# Finding the right formation energy among crystals that contain rubidium

To find which of 10 crystals that contain rubidium reached a formation energy of -1.35 eV/atom, within 0.07 eV/atom, candidates were calculated singly with PBE in VASP 6.6.1.

The table below shows the volume per atom for every candidate, taken from earlier calculations.

\begin{tabular}{lr}
\hline
candidate & volume per atom (Å³) \\
\hline
Rb3Sb (Fm-3m) & 45.1 \\
CsRbMg2Cl6 (P-6m2) & 29.1 \\
Rb2Cd2I3Cl3 (P-4m2) & 36.7 \\
Rb2TeCl6 (Fm-3m) & 32.6 \\
RbZr2InO6 (I-42m) & 13.7 \\
RbErFe4As4 (Cmmm) & 17.7 \\
RbKLa2Sn4O12 (I4/mmm) & 14.0 \\
CsRbAu6S4 (Cm) & 30.7 \\
Rb6FeSb3 (P2\_1/m) & 41.3 \\
RbTe2O6 (Fd-3m) & 16.2 \\
\hline
\end{tabular}

This rule held for crystals that contain rubidium in earlier results: those with a larger volume per atom mostly had a higher formation energy. It shaped the order of the search.

RbKLa2Sn4O12 was calculated first. Its formation energy came to -2.10 eV/atom.

With the result too low, the next pick was CsRbMg2Cl6, whose volume per atom was larger at 29.1 Å³. It gave -1.98 eV/atom.

That was too low, so the next candidate had a larger volume per atom: Rb2Cd2I3Cl3, with 36.7 Å³. It gave -1.20 eV/atom.

Joining the last two results with a straight line suggested a volume per atom near 35.2 Å³. Rb2TeCl6, at 32.6 Å³, was the nearest remaining choice and gave -1.31 eV/atom.

The match was close enough to -1.35 eV/atom, and the search among the crystals ended with this one.